For Mn2PBr (R3m), the pressure is sought at which the volume per atom equals 17.98 Å³ to within 0.10 Å³. The runs are done with rev-vdW-DF2 in VASP 6.6.1. Runs are available only at 0, 1.5, 3 and 6 GPa.

At 0 GPa, the first result is 19.37 Å³. So far the value was too high. The next setting, 1.5 GPa, lies on the side indicated by the fact that pressure lowers the volume per atom. Its result was 18.52 Å³. A linear estimate from the last two results puts the target near 2.5 GPa. The closest setting is 3 GPa, which gives 17.92 Å³. This lies within the tolerance of the target, so the search ends.

The complete sequence of runs is given in the following table.

```
pressure (GPa),volume per atom (Å³)
0,19.37
1.5,18.52
3,17.92
```